At which pressure does the mean nearest-neighbour distance of Sn2Se3S (P3m1) reach 2.7067 Å, within 0.0020 Å? Calculations with PBE+D3(BJ) in CP2K 2026.2 answer this. Runs are available only at 0, 1.5, 3, 4.5 and 6 GPa.

First result: 2.6666 Å, at 6 GPa.

4.5 GPa is run next, because the value is too low and pressure usually brings the atoms closer together. It gives 2.6753 Å.

From a straight line through the last two runs, the estimate is -0.9 GPa. The run at 0 GPa, nearest to it, gives 2.7058 Å.

The result is within tolerance, which ends the search after three runs.